GeSe2 (single layer): biaxial strain in its plane required for a given mean nearest-neighbour distance

The biaxial strain in its plane at which the mean nearest-neighbour distance of GeSe2 (single layer) equals 2.6174 Å, to within 0.0020 Å, is found by calculations in GPAW with PBE. The set of settings for which results can be obtained is limited to 0, +0.8, +1.6 and +3.2 %.

At +0.8 %, the first run yields 2.5896 Å. The value so far is too low. Since stretching a crystal usually moves its atoms apart, the next run uses +1.6 %. It gives 2.5992 Å. Fitting a straight line to the last two runs gives roughly +3.12 %. The closest setting is +3.2 %, where the value is 2.6187 Å. The tolerance is met, so no further run is needed.